Selecting from crystals that contain vanadium by volume per atom

Calculations with PET-MAD-S 1.6 in UPET 0.3.1 are used to search 11 crystals that contain vanadium. The target is a volume per atom of 11.0 Å³, with a tolerance of 0.2 Å³. One candidate is calculated at a time. Each candidate is listed with its mean atomic mass, which is known beforehand.

| candidate | structure | mean atomic mass (u) |
|---|---|---|
| NbVBC | P3m1 | 41.7 |
| Ti2VCN2 | Imm2 | 31.1 |
| Sr2VAlO6 | P4/mmm | 34.9 |
| TiVSi4 | C2/m | 35.2 |
| TiVC2 | P4/mmm | 30.7 |
| V5In | Cmmm | 61.6 |
| ScVN2 | R-3m | 31.0 |
| V3Ag | Cu3Au type | 65.2 |
| VHgPb3P4 | P-43m | 110.8 |
| V2GaInO8 | P-1 | 34.5 |
| HfVSiN | R3m | 67.9 |

Among crystals that contain vanadium, a higher mean atomic mass mostly goes with a larger volume per atom. We use this to guide the search. The starting candidate is VHgPb3P4. The value obtained is 27.3 Å³. This is too high. The next candidate should have a lower mean atomic mass. We take ScVN2, with a mean atomic mass of 31.0 u. It gives 9.7 Å³. The last two results define a straight line. It reaches the target at a mean atomic mass of about 36.9 u. Among those left, TiVSi4 is closest, at 35.2 u, and gives 13.4 Å³. Too high. We move to a lower mean atomic mass and select Ti2VCN2, with 31.1 u. There the value is 9.4 Å³. This is too low. The next candidate should have a higher mean atomic mass. We take Sr2VAlO6, with a mean atomic mass of 34.9 u. It gives 11.0 Å³. The search is complete after five runs. This is the crystal sought.